We sought the biaxial strain in the (001) plane at which MgO (rock salt) had a birefringence of -0.0149, within 0.0020, and answered the question with PBE in VASP 6.6.1. No settings other than -1.2, 0, +1.2 and +2.4 % could be used for the runs.

The search began at 0 %, where the value came out at 0.0000. As the result lay above the target and the direction was not yet known, a second run was made at +1.2 %. This gave -0.0140. With -0.0140 at +1.2 %, the target was met, and no further runs were needed. The search had taken two runs.